Search for the share of Mg replaced by In that gives Mg6CuSb (Amm2) a target lattice parameter c

The search concerns Mg6CuSb (Amm2): which share of Mg replaced by In gives a lattice parameter c of 10.9599 Å, within 0.0100 Å? It is carried out with PBEsol in the unnamed plane-wave code. The available settings are limited to 0, 2.08, 4.17 and 8.33 %.

At 4.17 %, the first result is 10.9823 Å. This is too high. With one run, the direction is not yet known, so a second run is made at 8.33 %, giving 10.9534 Å. The target is reached within the tolerance, and the search is stopped. By interpolation, the exact target of 10.9599 Å corresponds to about 7.39 %.